I look for an ionisation energy of 5.0 eV, within 0.1 eV, among 12 sheets that contain tungsten. The calculations are done with r2SCAN+D3(BJ) in VASP 6.6.1, one crystal at a time.

The table below lists the mean nearest-neighbour distance of every candidate, taken from earlier calculations.

```
candidate          form  mean nearest-neighbour distance (Å)
W2Se3S     single layer                               2.4682
W2TeS3         2 layers                               2.4544
WS3        single layer                               2.1948
W2MoSe2S4  single layer                               2.4281
WS2            4 layers                               2.4056
W2SeS3     single layer                               2.4242
WMoS4          2 layers                               2.4015
WMoTe2S2   single layer                               2.5134
WMoTe4     single layer                               2.7215
W2MoS6     single layer                               2.4044
W3MoS8     single layer                               2.4044
WTeSe      single layer                               2.6028
```

I rely on a pattern seen earlier for sheets that contain tungsten: those with a larger mean nearest-neighbour distance mostly show a lower ionisation energy.

My first choice is W2SeS3, with a result of 5.7 eV.

Too high, then. I move to WTeSe, whose mean nearest-neighbour distance is larger at 2.6028 Å, and get 5.0 eV.

The result lies within the tolerance of the target, which makes this the crystal I wanted.